Runs with HSE06 in the unnamed plane-wave code are used to pin down the biaxial strain in the (110) plane at which the minimum direct gap of InP (zinc blende) equals 1.113 eV, to within 0.030 eV. Worth bearing in mind that runs are limited to -2, -1, 0, +1 and +2 %.

We begin at −1 %, which gives 1.399 eV. As the value is too high and a single run gives no direction, the next run is at 0 %. It comes out at 1.368 eV.

Right direction, too short a step. Moving on to +1 % gives 1.214 eV. The last two runs, joined by a straight line, point to roughly +1.7 %. Running at +2 %, the nearest available, gives 1.051 eV. Search ends without a match. The target of 1.113 eV falls between the results for +1 % and +2 %, adjacent settings, and both miss by more than the tolerance. Best available: +2 %, giving 1.051 eV. Linear interpolation puts the target at roughly +1.6 %.